At what pressure would the product of resistivity and mean free path of AlRu (CsCl type) reach 5.536 ×10⁻¹⁶ Ω m², within 0.008 ×10⁻¹⁶ Ω m²? Calculations with PBE in FLEUR were used to find out. The calculations started from structures that had already been relaxed with PBEsol. Only a fixed set of settings was available for the simulations: 0, 2.5, 5 and 10 GPa.

Starting at 5 GPa, the calculation returned 5.454 ×10⁻¹⁶ Ω m². The value was below the target, but one run gave no direction, so the next was made at 0 GPa, giving 5.537 ×10⁻¹⁶ Ω m². This matched 5.536 ×10⁻¹⁶ Ω m² closely enough, and the search was complete. The runs, interpolated, placed exactly 5.536 ×10⁻¹⁶ Ω m² near 0.06 GPa.